Finding the biaxial strain in the (010) plane that gives Na2SiO3 (Cmc2_1) a chosen mean nearest-neighbour distance

The question here is at which biaxial strain in the (010) plane the mean nearest-neighbour distance of Na2SiO3 (Cmc2_1) reaches 1.8553 Å, within 0.0003 Å. We answer it with calculations using PBEsol in VASP. Calculations are available only at the following settings: -1, 0, +1 and +2 %.

We start at -1 %, which gives 1.8440 Å.
Given that the value is too low and that stretching a crystal usually moves its atoms apart, the appropriate next setting is +1 %. It yields 1.8545 Å.
The value moved toward the target, though not far enough. A run further on, at +2 %, gives 1.8553 Å.
With this result the target of 1.8553 Å is met, and the search ends.